The task is to find the thickness of a film with (10-10) faces at which SiSnC2 (P6_3mc) has a surface energy of 1.324 J/m², allowing a deviation of 0.010 J/m². To do so, we perform calculations with MACE-MPA-0+D3(BJ) in MACE. It should be kept in mind that runs are possible at 5.8, 8.7, 11.6 and 14.5 Å and at no other settings.

To begin with, we try 14.5 Å, and the result is 1.292 J/m². With the first run at an end of the range and its result too low, the remaining candidates lie on one side. 11.6 Å is run next and gives 1.328 J/m². The value agrees with the target of 1.324 J/m² within the tolerance, which concludes the search after two runs.